Finding the right biaxial strain in the (0001) plane for a target mean nearest-neighbour distance in Nb2Cr2SiC3 (P3m1)

My question here is simple: what biaxial strain in the (0001) plane brings the mean nearest-neighbour distance of Nb2Cr2SiC3 (P3m1) to 2.126 Å, give or take 0.001 Å? To find out, I ran LDA calculations in GPAW 26.7.0. I could only run the calculations at -1, -0.5, 0, +0.5 and +1 %, so the answer has to come from those settings.

The first calculation, at 0 %, comes out at 2.129 Å. So far the value was too high. It is well established that stretching a crystal usually moves its atoms apart, so the next setting to try was -1 %, and it gave 2.123 Å. The linear estimate from the last two runs is about -0.50 %. The nearest setting I can use is -0.5 %, which gives 2.126 Å. That is close enough to the target of 2.126 Å, so the search ends after three runs.